## Crystals of space group P4mm screened for maximum atomic spin moment

The task is to find, among 9 crystals of space group P4mm, one with a maximum atomic spin moment of 1.78 μB, within 0.06 μB. Candidates are calculated one by one with LDA (VWN) in FLEUR MaX-R8.1. The geometries used here were relaxed with PBE first.

Earlier calculations give the density of states near the Fermi level for each candidate. The values are listed below.

| candidate | DOS within 0.2 eV of the Fermi level (states/eV per atom) |
|---|---|
| TiCoRuW | 0.875 |
| CoNiSiGe | 0.619 |
| Co2CuPd | 0.931 |
| Co2Cu4PdPt | 0.777 |
| TiNbCoRu | 1.086 |
| Co2NiCu4Pt | 0.777 |
| FeCoSiGe | 0.708 |
| CoRuSiGe | 0.678 |
| FeCo2Pd | 0.910 |

For crystals of space group P4mm, density of states near the Fermi level and maximum atomic spin moment mostly rise together in earlier results. A higher density of states near the Fermi level thus points to a larger maximum atomic spin moment. This rule is limited to crystals of space group P4mm.

1. The first candidate is FeCo2Pd. Its maximum atomic spin moment comes out at 2.77 μB.
2. The result is above the target, so we pick a crystal with a lower density of states near the Fermi level. This is Co2Cu4PdPt, with 0.777 states/eV per atom. It yields 1.77 μB.

Its result meets the target of 1.78 μB. This crystal is the answer.